We search 13 films with (110) faces that contain nitrogen for an ionisation energy of 3.720 eV within 0.200 eV, computing one candidate at a time with HSE06@PBE in GPAW. The structures come from an earlier relaxation with PBE, not with the method used here.

Earlier calculations give the band gap for every candidate. We collect these values in the following table.

| candidate | crystal structure | film | band gap (eV) |
|---|---|---|---|
| LiZnN(110) | half-Heusler | 7.0 Å | 1.47 |
| GaN(110) | zinc blende | 8.0 Å | 2.55 |
| Li2Zn3InN3(110) | – | 10 Å, In at the surface | 1.74 |
| YN(110) | rock salt | 6.9 Å | 1.92 |
| LiSi2N3(110) | Cmc2_1 | 4.6 Å | 4.50 |
| BN(110) | zinc blende | 10.3 Å | 3.96 |
| Ca3BN3(110) | P4/mmm | 12.6 Å | 1.73 |
| MgHfN2(110) | I-42d | 6.9 Å | 2.23 |
| AlN(110) | zinc blende | 9.3 Å | 3.84 |
| LiPN2(110) | I-42d | 9.7 Å | 4.41 |
| NbN(110) | I4_1md | 7.2 Å | 0.45 |
| Si2N2O(110) | Cmc2_1 | 18.9 Å | 5.21 |
| Al2Ga2PN3(110) | Fmm2 | 9.5 Å | 1.70 |

For films with (110) faces that contain nitrogen, previous calculations show that band gap and ionisation energy mostly rise together. A larger band gap thus points to a higher ionisation energy, and we choose accordingly.

For BN(110), the first candidate, you obtain 7.562 eV.

To bring the value down, you take NbN(110), with a smaller band gap (0.45 eV), and obtain 2.802 eV.

A straight line through the two latest results reaches the target at a band gap of about 1.13 eV. The best match left is LiZnN(110) (1.47 eV), and it yields 3.802 eV.

The value is close enough to 3.720 eV, so this crystal is the answer.